**Setting the mean nearest-neighbour distance of Y3InN4 (Pm-3m) through the share of N replaced by P**

Using r2SCAN in VASP, I looked for the share of N replaced by P that brings the mean nearest-neighbour distance of Y3InN4 (Pm-3m) to 2.794 Å, to within 0.020 Å. I should say that runs are possible at 0, 25, 50, 75 and 100 % and at nothing in between.

Starting at 25 %, the result was 2.458 Å. This is below the target, but a single run doesn't show which way to move. A second run at 50 % gave 2.624 Å. The linear estimate from the two latest runs is about 76 %. At 75 %, the nearest setting available, the result was 2.730 Å. A linear estimate from the last two runs gives about 90 %. The next run was therefore at 100 %, the nearest available setting, with a result of 2.832 Å. The search ends without a setting that meets the tolerance. The target of 2.794 Å falls between the results for 75 % and 100 %, which are neighbours among the available settings, yet neither is close enough. The nearer one is 100 %, with 2.832 Å, and a straight line between the two results reaches the target at about 91 %.

The table below lists every run from the steps above, in the order they were done.

| share replaced (%) | mean nearest-neighbour distance (Å) |
|---|---|
| 25 | 2.458 |
| 50 | 2.624 |
| 75 | 2.730 |
| 100 | 2.832 |